Finding the biaxial strain in the (0001) plane that gives Bi4Sb2Te5Se (P3m1) a chosen density

We want to find the biaxial strain in the (0001) plane at which Bi4Sb2Te5Se (P3m1) has a density of 7.670 g/cm³, within 0.006 g/cm³. To find it, we use calculations with SevenNet-0+D3(BJ), carried out in SevenNet 0.13.0. Calculations are available only at the following settings: 0, +1, +2 and +3 %.

The search begins at 0 %, where the result is 7.702 g/cm³. The value so far is too high. Since stretching a crystal usually lowers its density, the next setting should lie on the side this indicates, so we try +2 %. It gives 7.629 g/cm³. A straight line through the last two runs reaches the target at about +0.9 %. The nearest available setting is +1 %, which gives 7.667 g/cm³. This is within the tolerance of the target, so the search ends here.